Target effective electron mass: a search over crystals of space group C2/m

Target: an effective electron mass of 1.52 mₑ, within 0.01 mₑ, among 11 crystals of space group C2/m. Candidates are computed one by one using mBJ in VASP. These calculations use structures relaxed with r2SCAN. Below are the minimum direct gaps of the candidates, as found in earlier calculations.

| candidate | minimum direct gap (eV) |
|---|---|
| Y2Sc2AlN5 | 1.990 |
| Hf2Zn2GeO8 | 4.460 |
| LuGaO3 | 5.225 |
| Zn2GePb2O8 | 1.884 |
| Y3In4N7 | 2.307 |
| ZrGe3O8 | 3.763 |
| Sc2AlN3 | 1.462 |
| Zn2GeSn2O8 | 3.570 |
| ScGa2In3N6 | 2.582 |
| Y4SiO8 | 5.232 |
| ScInN2 | 2.326 |

Following earlier results for crystals of space group C2/m, in which a larger minimum direct gap mostly came with a larger effective electron mass, the choice is made accordingly. First up is LuGaO3: 0.46 mₑ. Too low. Next is Y4SiO8, with the larger minimum direct gap of 5.232 eV, giving 1.52 mₑ. This lies close enough to the target of 1.52 mₑ, which makes this crystal the answer.